**A search over pressure for a given entropy at 298 K in Li2AuSn (F-43m)**

For Li2AuSn (F-43m), we look for the pressure that brings the entropy at 298 K to 31.7 J/(K·mol of atoms), allowing a tolerance of 0.3 J/(K·mol of atoms). Each run is a calculation with PET-OMAD-S in UPET. We should keep in mind that runs can only be made at the following settings: 0, 4, 8 and 16 GPa.

A first run at 0 GPa yields 34.0 J/(K·mol of atoms).

With the first run at one end of the range and its value too high, there is only one direction left to search. 8 GPa comes next and yields 30.2 J/(K·mol of atoms).

The straight line through the two most recent results crosses the target close to 4.8 GPa. So we run at 4 GPa, the nearest setting, and get 31.8 J/(K·mol of atoms).

With this the target of 31.7 J/(K·mol of atoms) is reached within the tolerance, and the search ends after three runs.